In this example, the biaxial strain in the (001) plane is sought at which the density of Cs3RbCl4 (Cmmm) reaches 3.50 g/cm³, within 0.01 g/cm³. The question is answered by calculations with PBE in VASP 6.6.1. It should be kept in mind that runs are possible at -1, 0, +1 and +2 % and at no other settings.

To begin with, a calculation is made at 0 %. It gives 3.62 g/cm³.

So far the result is too high. It is known that stretching a crystal usually lowers its density. Accordingly, +2 % is tried next, and 3.49 g/cm³ is obtained. The target is therefore met within the tolerance, and the search ends here after two runs.